Finding a target minimum direct gap among crystals of space group Pmmm that contain oxygen

Calculations in VASP with PBE give the minimum direct gap of one candidate at a time. The search covers 15 crystals of space group Pmmm that contain oxygen. The target is 3.500 eV, within 0.100 eV.

Earlier calculations give the formation energy of each candidate. The table lists them.

```json
[
  {"candidate": "HfTi2GeO8", "formation energy (eV/atom)": -2.77},
  {"candidate": "BaMgZrHfO6", "formation energy (eV/atom)": -2.95},
  {"candidate": "BaCaZrHfO6", "formation energy (eV/atom)": -3.27},
  {"candidate": "BaSrHfSnO6", "formation energy (eV/atom)": -2.80},
  {"candidate": "BaSrHfTiO6", "formation energy (eV/atom)": -3.24},
  {"candidate": "Ge3SnO8", "formation energy (eV/atom)": -1.57},
  {"candidate": "ZrHfTi2O8", "formation energy (eV/atom)": -3.21},
  {"candidate": "GeSn3O8", "formation energy (eV/atom)": -1.59},
  {"candidate": "W3MoO12", "formation energy (eV/atom)": -2.08},
  {"candidate": "SrHfTiPbO6", "formation energy (eV/atom)": -2.84},
  {"candidate": "Ba2Hf2SO5", "formation energy (eV/atom)": -2.97},
  {"candidate": "BaZrHfPbO6", "formation energy (eV/atom)": -2.92},
  {"candidate": "Zr3GeO8", "formation energy (eV/atom)": -2.89},
  {"candidate": "TiGe3O8", "formation energy (eV/atom)": -1.97},
  {"candidate": "W3TeO12", "formation energy (eV/atom)": -1.79}
]
```

Earlier results for crystals of space group Pmmm that contain oxygen show a trend. Those with a higher formation energy mostly have a smaller minimum direct gap. This guides the choice.

Candidate one is Zr3GeO8. Its calculated minimum direct gap is 1.265 eV. This falls short. A lower formation energy should help, so BaCaZrHfO6 is tried. Its formation energy is −3.27 eV/atom, its result 3.438 eV. It meets the tolerance. This crystal is the answer, found after two runs.